**Which of the crystals that contain zinc has the wanted band gap**

Which of 8 crystals that contain zinc has a band gap of 0.473 eV, within 0.030 eV? The band gap is calculated for one candidate at a time with PBEsol in GPAW. The table lists the mean nearest-neighbour distance of each candidate, taken from earlier calculations.

```
candidate                mean nearest-neighbour distance (Å)
ZnAg2GeS4 (I-4)                                       2.3214
Zn3CdSe4 (P3m1)                                       2.4621
LuZnAgP2 (P3m1)                                       2.5276
Sc2Zn2CdPt (Amm2)                                     2.6833
ZnSnP2 (I-42d)                                        2.4002
MnZn3 (Cu3Au type)                                    2.6370
Zn4Cd2Hg2P4Br3Cl (Fmm2)                               2.4205
CeZn5 (P6/mmm)                                        2.6594
```

For crystals that contain zinc, the band gap mostly falls as the mean nearest-neighbour distance rises. Earlier results show this. The choice of the next candidate follows it. CeZn5 is calculated first. It gives 0.000 eV. Too low. Zn3CdSe4 is chosen next for its smaller mean nearest-neighbour distance of 2.4621 Å. The result is 0.821 eV. The last two points, joined by a straight line, reach the target near a mean nearest-neighbour distance of 2.5457 Å. LuZnAgP2 is the nearest candidate left (2.5276 Å). It gives 0.326 eV. Search closed without a match after three runs. The results so far and the search rule put the wanted mean nearest-neighbour distance between 2.4621 Å and 2.5276 Å. No untried candidate has a mean nearest-neighbour distance in that interval. The closest result was that of LuZnAgP2, at 0.326 eV.